At what biaxial strain in the (0001) plane does the mean nearest-neighbour distance of AlBiO3 (R3m) come to 1.9539 Å, within 0.0010 Å? Calculations with r2SCAN in GPAW answer this. The available settings are limited to -1.5, 0, +1.5 and +3 %.

Our first try is at -1.5 %, which gives 1.9301 Å. Our current value is too low, and stretching a crystal usually moves its atoms apart. The search therefore moves to +1.5 %, which gives 1.9454 Å. A linear estimate from the last two runs points to about +3.2 %. The nearest setting we can use is +3 %, and it gives 1.9541 Å. The result falls within the tolerance, so the search is finished after three runs.